### Search over share of Pt replaced by Pd for a prescribed lattice parameter c of PtSi (Pnma)

To identify the share of Pt replaced by Pd giving a lattice parameter c of 6.0122 Å (tolerance 0.0100 Å) for PtSi (Pnma), we performed r2SCAN calculations in the unnamed plane-wave code at several settings. Runs are available at 0, 25, 50, 75 and 100 % and at no other settings.

At 75 %, the calculated value is 6.0700 Å.

The value is too high. A further run at 100 % was needed to determine the direction of the trend, and gives 6.1348 Å.

From the last two runs, a linear estimate puts the target at approximately 53 %. At 50 %, the closest available setting, the value is 6.0107 Å.

As this falls within the tolerance, the search stops, having taken three runs in total.

The following table gives every run mentioned above, in the sequence in which the runs were carried out.

\begin{tabular}{lr}
\hline
share replaced (\%) & c (Å) \\
\hline
75 & 6.0700 \\
100 & 6.1348 \\
50 & 6.0107 \\
\hline
\end{tabular}